Finding the biaxial strain in the (0001) plane at which SiC (wurtzite) reaches a target band gap

At which biaxial strain in the (0001) plane does the band gap of SiC (wurtzite) reach 2.553 eV, within 0.010 eV? We answer this with r2SCAN calculations in Quantum ESPRESSO. The structures used here come from an earlier relaxation with PBEsol. The available settings are -1, -0.5, 0, +0.5 and +1 %. Runs at any other setting are not possible.

At 0 %, the first run gives 2.686 eV. This is too high. One run does not show which way to go, so we try -0.5 %. It gives 2.623 eV.

A straight line through the last two runs reaches the target at about -1.06 %. The nearest available setting is -1 %. It gives 2.558 eV. The value matches 2.553 eV within the tolerance, and no further run is needed.